The task is to find the biaxial strain in the (001) plane at which the volume per atom of VF2 (rutile) reaches 13.11 Å³, within 0.02 Å³. We answer this with PBE+U calculations in SIESTA 5.4.2. The available settings are -1, -0.5, 0, +0.5 and +1 %. Nothing in between can be computed.

Starting at 0 %, we obtain 13.28 Å³.
The result so far is too high. Since stretching a crystal usually gives it more volume, the next run uses -0.5 %, which gives 13.20 Å³.
From the last two runs, a linear estimate puts the target at roughly -1.06 %. We run at -1 %, as close as we can get, and obtain 13.12 Å³.
That falls within the tolerance, so the search is finished.

For reference, here are all of the runs in the order they were carried out.

```
strain (%)  volume per atom (Å³)
0                          13.28
-0.5                       13.20
-1                         13.12
```